# Searching crystals that contain aluminium for a wanted formation energy

Among 11 crystals that contain aluminium, the task is to find one with a formation energy of −0.563 eV/atom, within 0.090 eV/atom. Candidates were run with PBEsol in VASP 6.6.1, one by one.

The table lists the mean nearest-neighbour distance of the candidates, as obtained in earlier calculations.

| candidate | structure | mean nearest-neighbour distance (Å) |
|---|---|---|
| Zr2Al3C4 | P6_3/mmc | 2.1038 |
| Al2Ni2CuAg5 | Pm | 2.6260 |
| Al2In2BiP3 | Pm | 2.4861 |
| TiAl | Pmma | 2.7680 |
| Ba3Hf3Al2 | P-4m2 | 3.2233 |
| AlGa3As2P2 | P3m1 | 2.3848 |
| Al6GaSb7 | I-4m2 | 2.6670 |
| TiAl3Ni2 | P-3m1 | 2.4896 |
| ScAlCu2O4 | P312 | 1.8780 |
| AlGaInSb3 | I4mm | 2.7376 |
| LaScAlBiO6 | P4_2/m | 2.0251 |

Earlier data on crystals that contain aluminium point the way here. Those with a larger mean nearest-neighbour distance mostly show a higher formation energy.

The first candidate is Al6GaSb7, whose formation energy comes out at −0.109 eV/atom.

Too high, so we looked for a smaller mean nearest-neighbour distance. The choice is TiAl3Ni2, whose mean nearest-neighbour distance is 2.4896 Å, and the result is −0.519 eV/atom.

The search is finished: this is the crystal that was sought, found after two runs.